This search covered 10 crystals that contain cobalt and sought a density of 9.16 g/cm³, within 0.10 g/cm³. Each candidate was calculated individually with PBEsol using VASP. For all candidates, the mean atomic mass was available beforehand and is listed below.

| candidate | structure | mean atomic mass (u) |
|---|---|---|
| FeCo2Ni | P-6m2 | 58.10 |
| Al6Co2Pt | Immm | 52.76 |
| FeCoNi5Pd | P4/mmm | 64.33 |
| Nb3Co3SiGe2 | P-6 | 69.87 |
| Mn2CoNi4Pt | Pmm2 | 74.83 |
| NbCoAgRu | Pmmm | 90.19 |
| CoNi3Cu8 | Pm-3m | 61.95 |
| ZrCo2Sn | Heusler | 81.95 |
| Mn2CoAu | P4/mmm | 91.44 |
| CoPtSi2 | P4mm | 77.55 |

The selection relied on a trend observed earlier for crystals that contain cobalt: where the mean atomic mass was higher, the density was mostly higher as well.

The first candidate was Al6Co2Pt, with a calculated density of 5.65 g/cm³. As the result was too low, ZrCo2Sn followed, with a higher mean atomic mass of 81.95 u. It gave 9.13 g/cm³. This crystal was accordingly the one sought, and no further candidates were examined after two runs.